At which biaxial strain in the (0001) plane does the band gap of W2Mo2Se5S3 (P3m1) reach 0.99 eV, within 0.01 eV? We answer this with GLLB-SC calculations in GPAW 26.7.0. The crystal structures were relaxed beforehand with another method, PBE+D3(BJ). The choice is limited to -3, -2, -1 and 0 %, the only settings at which runs can be made.

The search begins at -3 %, which gives 1.05 eV. The first result, taken at an end of the range, was too high. That leaves settings on one side only, so we go on with -2 %, which yields 1.02 eV. A linear estimate from the last two runs points to about -1.0 %, so we run at -1 %, the closest setting, and get 0.99 eV. The result is within the tolerance, so no more runs are needed. The search took three runs.